At which biaxial strain in the (0001) plane does the in-plane stress of Cd5Te2SeS2 (R3m) reach 1.1 GPa, within 0.2 GPa? This is determined by calculations with PBEsol in VASP 6.6.1. No settings other than -2, -1, +1 and +2 % were considered in the calculations.

The value obtained in the first run, at −2 %, is −1.7 GPa.

The next run used +1 %, which gave 0.8 GPa. This setting was chosen on the side indicated by physics, since more stretching needs more tensile stress and the preceding value was too low.

Since the target was approached but not reached, the setting is moved further, to +2 %. This gives 1.6 GPa.

Although 1.1 GPa is bracketed by the results for +1 % and +2 %, which are neighbouring settings, neither result is close enough to it. No finer setting is available. The best result is 0.8 GPa, for +1 %, and linear interpolation puts the target at about +1.4 %.